Question: at which biaxial strain in the (11-20) plane does the volume per atom of WMoN2 (P3m1) reach 11.64 Å³, within 0.01 Å³? We answer it with calculations using AM05 in SIESTA 5.4.2. The available settings are -0.75, 0, +0.75 and +1.5 %. There are no runs at any other setting.

Starting point: 0 %, which gives 11.58 Å³.

Current value: too low. The physics says that stretching a crystal usually gives it more volume, so the next setting is +0.75 %, and it yields 11.64 Å³. That is within the tolerance, so the search stops here.